**Finding the strain along a shortest lattice vector under uniaxial stress that gives CdSnSe2 (single layer) a target band gap**

The aim of this search is to find the strain along a shortest lattice vector under uniaxial stress at which the band gap of CdSnSe2 (single layer) reaches 1.25 eV, within 0.01 eV. Each run is a PBE calculation in CP2K 2026.2. No run can be made at settings other than 0, +0.75, +1.5 and +3 %.

The starting point is 0 %, and the result there is 1.39 eV. Because the first run was made at an extreme setting and came out too high, every remaining choice lies on one side of it. The workflow therefore moves to +1.5 %, and this run returns 1.25 eV. This value matches 1.25 eV within the tolerance, which ends the search.